**Tuning the minimum direct gap of Al2AsP (R3m) through the pressure**

At which pressure does the minimum direct gap of Al2AsP (R3m) reach 3.640 eV, within 0.004 eV? We answer this with PBE0@PBE calculations in GPAW. We used crystal structures relaxed earlier with PBEsol. Runs are only possible at the following settings: 0, 1.5, 3 and 6 GPa.

The first run, at 0 GPa, gives 3.649 eV. Next came 3 GPa, which gave 3.607 eV. It was chosen because the first run, made at the outermost setting, had produced a value that was too high, leaving only the settings on one side.

The target lies between the results at 0 GPa and 3 GPa, so we try 1.5 GPa, which lies between them. It gives 3.628 eV. Settings 0 GPa and 1.5 GPa are neighbours, and the target of 3.640 eV lies between their results. Both are outside the tolerance, so the search ends here without success. Of the two, 0 GPa is closer, at 3.649 eV. Joining the two results with a straight line suggests the target would be reached at about 0.6 GPa.

For reference, every run described above is collected in the following table, in the order it was carried out.

```
pressure (GPa)	minimum direct gap (eV)
0	3.649
3	3.607
1.5	3.628
```